Which of 11 crystals that contain sulfur has a density of 5.854 g/cm³, within 0.100 g/cm³? To find out, the density is calculated with LDA in CP2K 2026.2 for one candidate at a time.

The table below lists the mean atomic mass of each candidate, which is already known.

| candidate | structure | mean atomic mass (u) |
|---|---|---|
| GaCuS2 | I-42d | 49 |
| Cd2TeS | R3m | 96 |
| Sn2TeS | R-3m | 99 |
| AlAgSb2S5 | P3m1 | 60 |
| CuS2 | R-3m | 43 |
| Pb5S4O | I4/mmm | 118 |
| Cd4HgSe2S3 | R3m | 90 |
| CuInS2 | P-4m2 | 61 |
| MoS2 | R3m | 53 |
| Na3PS4 | I-43m | 29 |
| TiS2 | P-3m1 | 37 |

Previous results for crystals that contain sulfur indicate that a higher mean atomic mass mostly comes with a higher density. Candidates are chosen with this in mind.

We begin with AlAgSb2S5, which gives 5.045 g/cm³. With the last value too low, CuInS2 is taken next, as its mean atomic mass (61 u) is higher. The calculation yields 4.957 g/cm³. With CuInS2, the result departs from the target rather than approaching it. This shows that the mean atomic mass is not all that matters, and the search continues. Since the value falls short of the target, the search moves to Cd4HgSe2S3, whose mean atomic mass of 90 u is higher. Its result is 5.835 g/cm³. That matches the target of 5.854 g/cm³ within the tolerance, so this is the crystal that was looked for.